Finding the thickness of a film with (100) faces that gives PtRu3 (Imm2) a chosen mean nearest-neighbour distance

The aim is to find the thickness of a film with (100) faces that brings the mean nearest-neighbour distance of PtRu3 (Imm2) to 2.576 Å within 0.002 Å. We calculate this with PBEsol in the unnamed plane-wave code. We compute this quantity only at 4.1, 5.4, 6.8 and 8.1 Å.

At 6.8 Å, the calculation yields 2.571 Å. A second run at 4.1 Å gives 2.469 Å. It is needed because the first value is too low and one run does not show which way to move. Since the step points in the wrong direction, we reverse and calculate at 8.1 Å, which gives 2.577 Å. The result meets the tolerance, and no further runs are needed.